This search aimed to find, among 9 crystals of space group P-43m that contain sulfur, one whose lattice parameter a came within 0.01 Å of 6.03 Å. Each candidate was calculated in turn with PET-MAD-S 1.6+D3(BJ) using UPET.

For all candidates, the mean atomic mass had already been established. It is listed below.

| candidate | mean atomic mass (u) |
|---|---|
| Zn4TeS3 | 60.66 |
| NbAg3S4 | 68.09 |
| Cd4SeS3 | 78.10 |
| Cd4Se3S | 89.83 |
| Zn4Te3S | 84.55 |
| Cd4TeS3 | 84.18 |
| Li3NbS4 | 30.25 |
| ZnCd3S4 | 66.36 |
| Hg4Se3S | 133.92 |

The choice was guided by earlier results for crystals of space group P-43m that contain sulfur, in which a higher mean atomic mass mostly went with a larger lattice parameter a.

The first candidate was NbAg3S4, whose lattice parameter a came out as 6.01 Å.

To bring the value up, the search moved to a higher mean atomic mass: Cd4SeS3, with 78.10 u, gave 5.91 Å.

The result for Cd4SeS3 moved away from the target, against the rule of thumb, which showed that the mean atomic mass was not all that mattered. The search was continued. To bring the value up, the search moved to a higher mean atomic mass: Cd4Se3S, with 89.83 u, gave 6.03 Å.

With this result the crystal being looked for had been found, after three runs.